This exercise finds the biaxial strain in the plane normal to [001] giving CdS (zinc blende) a shortest interatomic distance of 2.481 Å, within 0.001 Å. All runs are LDA calculations in the unnamed code. The choice of settings is limited to -3, -1.5, -1, -0.5, 0, +1, +1.5, +2 and +2.5 %.

We start at 0 % and obtain 2.493 Å.

So far the result is too high. We know that stretching a crystal usually moves its atoms apart. This points to −3 % as the next setting, which gives 2.481 Å. The deviation from the target of 2.481 Å is within the tolerance, so no further runs are needed.